## Data on Sc2O3 (C2/m): strain along [001] under uniaxial stress and the resulting density

The density of Sc2O3 (C2/m) is to be brought to 4.128 g/cm³, within 0.007 g/cm³, by adjusting the strain along [001] under uniaxial stress. Each setting is calculated with PBEsol using VASP 6.6.1. Calculations are available only at the following settings: 0, +1.5, +3 and +4.5 %.

Starting at 0 %, the result is 4.177 g/cm³. It is known that stretching a crystal usually lowers its density. With the current value too high, the next run therefore uses +1.5 % and returns 4.146 g/cm³. A linear estimate based on the last two runs gives about +2.4 %. Taking the nearest available setting, +3 %, the result is 4.113 g/cm³. Neither +1.5 % nor +3 %, which are neighbouring settings, gives a result within the tolerance, although the target of 4.128 g/cm³ lies between their values. The better of the pair is +3 %, giving 4.113 g/cm³. Interpolating linearly, the target would be met at about +2.3 %.